This search goes through 11 crystals of space group P4/mmm to find a volume per atom of 13.433 Å³, within 0.500 Å³. One candidate is calculated at a time, using LDA in VASP. The table below gives the mean atomic mass of each candidate, known in advance.

| candidate | mean atomic mass (u) |
|---|---|
| Al8Co3Ni4Rh | 46 |
| TiCu | 56 |
| GeSnSe2 | 87 |
| Ta2MnFe | 118 |
| TaNbC2 | 74 |
| ZnIn2AgPt4 | 148 |
| SrZrFe2O6 | 39 |
| Cd4Se3S | 90 |
| CoNiSi2 | 43 |
| Sr2NbGaO6 | 43 |
| CsSn4As3 | 104 |

Among crystals of space group P4/mmm, a higher mean atomic mass mostly goes with a larger volume per atom, according to earlier results. The search uses this as a guide. The first calculation, for ZnIn2AgPt4, gives 15.681 Å³. The result is above the target. A crystal with a lower mean atomic mass is next, Ta2MnFe at 118 u, and it gives 13.525 Å³. The result meets the target value 13.433 Å³. This crystal is the one sought, found after two runs.